**Biaxial strain in the (0001) plane and the maximum zone-centre phonon frequency without LO shift of Ba2LaSbO6 (R-3)**

The aim was to find the biaxial strain in the (0001) plane at which the maximum zone-centre phonon frequency without LO shift of Ba2LaSbO6 (R-3) reached 683.9 cm⁻¹, within 2.0 cm⁻¹. Each run was a PBE calculation in the unnamed code. The settings open to the runs were limited to -2, -1, 0, +1 and +2 %.

The starting point was +1 %, where the value came out as 659.5 cm⁻¹.

The value fell short of the target, and one run alone gave no direction. A run at +2 % followed and gave 646.7 cm⁻¹.

A straight line through the last two runs reached the target at about −0.9 %. The nearest available setting was −1 %, which gave 684.2 cm⁻¹.

This met the target within the tolerance. In all, three runs were made.

The table below gives the full list of runs described above, ordered as they were made.

```
strain (%)  max. phonon at Γ, no LO shift (cm⁻¹)
1                                          659.5
2                                          646.7
−1                                         684.2
```